Tuning of AlGa2N3 (Cm) toward a target band gap by means of the biaxial strain in the (001) plane

The biaxial strain in the (001) plane at which the band gap of AlGa2N3 (Cm) reaches 2.62 eV, within 0.01 eV, is determined from calculations with PBEsol in VASP. Runs are possible at -1.5, -0.75, 0, +0.75 and +1.5 % only, and no other settings were considered.

The first calculation, at -0.75 %, gives 2.58 eV. With the value too low and the direction of change not yet known, a second setting, +0.75 %, is tried. This gives 2.47 eV. A linear estimate from the last two runs places the target at about -1.30 %. The calculation is therefore performed at -1.5 %, the closest available setting, and yields 2.62 eV. This is within the tolerance of the target, 2.62 eV, and the search was ended after three runs.